**Finding, among crystals that contain selenium, a crystal that meets a required maximum zone-centre phonon frequency without LO shift**

Among 13 crystals that contain selenium, we look for one whose maximum zone-centre phonon frequency without LO shift comes to 214 cm⁻¹ within 10 cm⁻¹, calculating the maximum zone-centre phonon frequency without LO shift with r2SCAN+D4 in the unnamed code for one candidate after another. The mean atomic mass is already known for every candidate and is listed in the table below.

| candidate | structure | mean atomic mass (u) |
|---|---|---|
| Al4Te2SeS | P3m1 | 59 |
| LiGaSe2 | I-42d | 59 |
| LiAlSe2 | I-42d | 48 |
| Cd4SeS3 | P-43m | 78 |
| Sb2Se3 | R-3m | 96 |
| AlSe | Pnnm | 53 |
| InCuSe2 | I-42d | 84 |
| Hg5TeSe4 | I-4m2 | 145 |
| BiSbSe3 | R3m | 114 |
| GaSe | Pnnm | 74 |
| Zn4SeS3 | P-43m | 55 |
| InSe | Pnnm | 97 |
| MgSe | zinc blende | 52 |

Earlier results for crystals that contain selenium show that those with a higher mean atomic mass mostly have a lower maximum zone-centre phonon frequency without LO shift. This guides the choice among the candidates. Taking Zn4SeS3 as the first candidate, we obtain a maximum zone-centre phonon frequency without LO shift of 317 cm⁻¹. The value is above the target, and the next candidate is therefore InCuSe2, whose mean atomic mass of 84 u is higher. Its result is 215 cm⁻¹. This meets the target 214 cm⁻¹ within the tolerance, and the search among the crystals concludes after two runs.